# Screening crystals that contain phosphorus for a target bulk modulus

Which of 8 crystals that contain phosphorus has a bulk modulus of 55 GPa, within 1 GPa? The bulk modulus is calculated with SevenNet-0 in SevenNet, one candidate at a time.

For each candidate, the mean nearest-neighbour distance from earlier calculations is as follows.

| candidate | structure | mean nearest-neighbour distance (Å) |
|---|---|---|
| In2BAs2P | I-4m2 | 2.34 |
| Hf2PC | P-3m1 | 2.41 |
| Mg6As3P | R-3m | 2.64 |
| InP | wurtzite | 2.57 |
| AlGaInP3 | Imm2 | 2.42 |
| Ca3PF3 | Pm-3m | 2.67 |
| Al3GaIn2P3N3 | Cm | 2.08 |
| Al4B4Sb2AsP5 | P1 | 2.14 |

The choice is guided by earlier results for crystals that contain phosphorus: where the mean nearest-neighbour distance is larger, the bulk modulus is mostly lower.

First candidate: InP, giving 57 GPa. The result is too high, so Mg6As3P follows, with a larger mean nearest-neighbour distance of 2.64 Å. It yields 56 GPa. With the result inside the tolerance of the target, this crystal is the one sought. The search took two runs.